### Finding the strain along [010] under uniaxial stress for a set minimum direct gap in HfO2 (Pnma)

At which strain along [010] under uniaxial stress does the minimum direct gap of HfO2 (Pnma) come to 5.859 eV, within 0.020 eV? Calculations with GLLB-SC in GPAW 26.7.0 answer this. A separate method, r2SCAN, supplies the relaxed crystal structures used here. Only the settings -3, -2, -1 and 0 % are available for this search.

Starting at 0 %, the calculation gives 6.002 eV. The first result, from a setting at the end of the range, lies above the target. The remaining settings all lie on one side, and the search picks -2 % from them. This run returns 5.699 eV. The last two runs, joined by a straight line, point to about -0.9 %. The search takes -1 %, the nearest available, and obtains 5.852 eV. The value falls within the tolerance of the target, which ends the search.

The following table gives all runs in the order in which they were made.

```
strain (%)  minimum direct gap (eV)
0                             6.002
-2                            5.699
-1                            5.852
```